## Adjusting the mean nearest-neighbour distance of GaN (wurtzite) by varying the strain along [1-100] under uniaxial stress

This section shows how the strain along [1-100] under uniaxial stress needed for a mean nearest-neighbour distance of 1.950 Å in GaN (wurtzite) can be found by calculation. We accept a deviation of 0.001 Å and use PET-OMat-S in UPET 0.3.1. The available settings are limited to -2.4, -1.2, 0, +1.2 and +2.4 %, and the answer must be sought among these.

We begin at 0 % and obtain 1.967 Å. The value so far is too high. We know that stretching a crystal usually moves its atoms apart, so the next setting to try is -1.2 %. It gives 1.958 Å.

A straight line through the last two results reaches the target at about -2.3 %. The nearest available setting is -2.4 %, which gives 1.950 Å. Since this value is close enough to the target of 1.950 Å, the search is complete. It took three runs.